**Which of the crystals that contain indium has the desired effective electron mass**

Which of 13 crystals that contain indium has an effective electron mass of 0.275 mₑ, within 0.020 mₑ? To answer this, PBEsol calculations are run in GPAW 26.7.0 on one candidate after another. Structural relaxation had been carried out with r2SCAN before the properties were calculated.

The band gap of each candidate, known from earlier calculations, is listed in the table below.

```
candidate     structure  band gap (eV)
TaNbIn2O8            P2           3.17
Li2In2SeS3           C2           1.96
GaInN2             P3m1           0.31
LiInSe2          I4/mcm           1.14
Al2GaInSb4           P1           0.34
YScInN3            C2/m           0.85
ScInN2             P3m1           1.38
AlGaIn4As3P3         Cm           0.30
InBN2              P3m1           0.88
ZnGaInTe4           I-4           0.94
ScInCu2O4          C2/m           1.18
AlInO3              R-3           2.53
Al2In4As3P3          Cm           0.60
```

The choice was guided by a trend seen in earlier results for crystals that contain indium, namely that a larger band gap mostly comes with a larger effective electron mass.

1. The search begins with ScInN2, for which the calculation gives 0.195 mₑ.
2. Since the result lies below the target, the next candidate should have a larger band gap. This is AlInO3, with 2.53 eV, and its calculation gives 0.263 mₑ.

With this result the search is complete: this crystal is the one that was looked for, and it took two runs to find it.